**Finding the share of Zn replaced by Mg that gives ZnCdO2 (Cm) a chosen band gap**

We want to find the share of Zn replaced by Mg at which ZnCdO2 (Cm) has a band gap of 0.20 eV, give or take 0.05 eV. To do so, we run calculations with LDA in GPAW. Before these calculations, each structure was relaxed with another method, r2SCAN. Only the following settings can be computed: 0, 25, 50, 75 and 100 %.

A first calculation at 75 % yields 0.71 eV. The value is above the target, but from one run we cannot yet tell which way the setting should change. A second run at 100 % gives 0.92 eV. A linear estimate from the last two runs puts the target near 14 %. The nearest setting we can use is 25 %, and it yields 0.22 eV. The target of 0.20 eV has now been reached closely enough, and the search finishes after three runs.